# Biaxial strain in the (0001) plane as a control on the density of SiGe (wurtzite)

We search for the biaxial strain in the (0001) plane that brings the density of SiGe (wurtzite) to 3.750 g/cm³ within 0.010 g/cm³, using MACE-MPA-0 in MACE. Runs are available at 0, +1.2, +2.4 and +3.6 % and at no other setting.

Our first run uses +2.4 % and returns 3.681 g/cm³.
The value so far is too low. Since stretching a crystal usually lowers its density, the search moves to 0 %, which gives 3.823 g/cm³.
A straight line through the two latest points meets the target near +1.2 %. At +1.2 %, the closest available setting, we obtain 3.751 g/cm³.
This is within the tolerance, so the search ends.